Finding the pressure that gives SrCl2 (fluorite) a chosen band gap

For SrCl2 (fluorite), we look for the pressure that gives a band gap of 7.46 eV (within 0.01 eV). Calculations with PBE0@PBE in GPAW will tell us. The crystal structures were relaxed beforehand, with PBEsol. The available settings are 0, 0.5, 1 and 1.5 GPa. No values in between can be computed here.

We begin with a run at 1.5 GPa. It returns 7.60 eV.

The first run sat at the edge of the available settings. Its result was too high, so every remaining candidate lies on one side. We try 0.5 GPa and get 7.51 eV.

A linear estimate from the last two runs puts the target near -0.06 GPa. We take the closest setting we have, 0 GPa. The result is 7.46 eV.

That is within the tolerance, so the search ends.